The task is to find the share of Si replaced by Ge at which Si4PbC5 (R3m) has a mean nearest-neighbour distance of 1.972 Å, to within 0.003 Å. The calculations use GFN1-xTB in tblite 0.8.0. For this question, results exist at 0, 25, 50, 75 and 100 % only.

The search starts at 75 %, and the value there is 1.985 Å.

Since the result is too high and a single run gives no direction, the next calculation is at 50 %. The result is 1.970 Å. The value is within the tolerance, which completes the search after two runs.